Among 10 crystals of three elements, a crystal with a maximum zone-centre phonon frequency without LO shift of 178.0 cm⁻¹, within 20.0 cm⁻¹, was sought by calculating the maximum zone-centre phonon frequency without LO shift of one candidate after another with PBEsol in VASP. The volume per atom of each candidate is known from earlier calculations and is listed in the following table.

| candidate | volume per atom (Å³) |
|---|---|
| Al2CoNi (Pmc2_1) | 11.840 |
| In3AsP2 (P-4m2) | 26.308 |
| ZrNiSi4 (R-3m) | 15.428 |
| GaHgO2 (P6_3/mmc) | 13.066 |
| ScAlP2 (P-4m2) | 22.906 |
| YAl3N4 (P3m1) | 12.106 |
| Ga4InN5 (I-4) | 12.094 |
| CsKCl2 (Cmcm) | 34.621 |
| SrPdTe (I4_1md) | 26.348 |
| ZrSiO4 (R-3m) | 9.365 |

In earlier results for crystals of three elements, the maximum zone-centre phonon frequency without LO shift mostly falls as the volume per atom rises, and this relation guided which candidate came next.

For ScAlP2, the first crystal calculated, the maximum zone-centre phonon frequency without LO shift is 384.7 cm⁻¹. This is too high, so a crystal with a larger volume per atom is taken next: CsKCl2, with a volume per atom of 34.621 Å³. It gives 191.4 cm⁻¹. This crystal is therefore the one that was sought, and the search ended there.